Which of the crystals of space group P4/nmm that contain oxygen has the wanted mean nearest-neighbour distance?

The task is to find, among 11 crystals of space group P4/nmm that contain oxygen, one with a mean nearest-neighbour distance of 2.24 Å, within 0.05 Å. Candidates are calculated one after another with MACE-MPA-0+D3(BJ) in MACE.

Each candidate is listed with its mean atomic mass, which is known beforehand.

```
candidate,mean atomic mass (u)
CuBiSeO,91.9
PbO,111.6
BaSrZrHfO6,59.1
Sb2Se2O,83.5
LuBiS2O,92.8
ZnSn2O3,58.5
LiHO,8.0
LaCuSO,62.6
Na2BH4ClO4,13.4
LaBiSe2O,104.4
Na2InH4ClO4,22.0
```

For crystals of space group P4/nmm that contain oxygen, earlier results suggest that the mean nearest-neighbour distance is mostly larger where the mean atomic mass is higher. We use this as a guide.

The search begins with ZnSn2O3, for which the mean nearest-neighbour distance is 2.16 Å. Because the last result is too low, the next choice is LaCuSO, a crystal with a higher mean atomic mass (62.6 u). It gives 2.37 Å. Because the last result is too high, the next choice is BaSrZrHfO6, a crystal with a lower mean atomic mass (59.1 u). It gives 2.24 Å. With this result inside the tolerance, the search stops here, after three runs.